Finding the strain along [010] under uniaxial stress that gives WMoSiN (Pmm2) the wanted volume per atom

Question: at which strain along [010] under uniaxial stress does WMoSiN (Pmm2) reach a volume per atom of 13.13 Å³, to within 0.01 Å³? The answer comes from PBE calculations run in VASP. The available runs cover 0, +1, +2 and +3 %, and nothing in between or beyond.

At 0 %, the first result is 12.95 Å³. So far the result is too low. We know that stretching a crystal usually gives it more volume, so the search moves to +2 %. That run gives 13.07 Å³. A straight line through the last two runs reaches the target at about +3.0 %. The nearest available setting is +3 %, which gives 13.13 Å³. This lands within the tolerance around the target of 13.13 Å³, so no further runs are needed.